This section locates, by PBE calculations in GPAW 26.7.0, the biaxial strain in the (001) plane for which the band gap of Zn3Te2Se (Cmc2_1) equals 0.97 eV within 0.01 eV. Calculations are available only at 0, +1.5, +3 and +4.5 %.

We begin at +4.5 %, which gives 0.75 eV. At the extreme setting the first result was too low, which leaves settings on one side only. The next run, at +3 %, gave 0.85 eV. The linear estimate from the last two runs places the target near +1.2 %. We run at +1.5 %, the closest available setting, and obtain 0.93 eV. We continue in the same direction to 0 %, since the previous step did not go far enough. This gives 0.97 eV. The target of 0.97 eV is thus met within the tolerance, and the search stops here.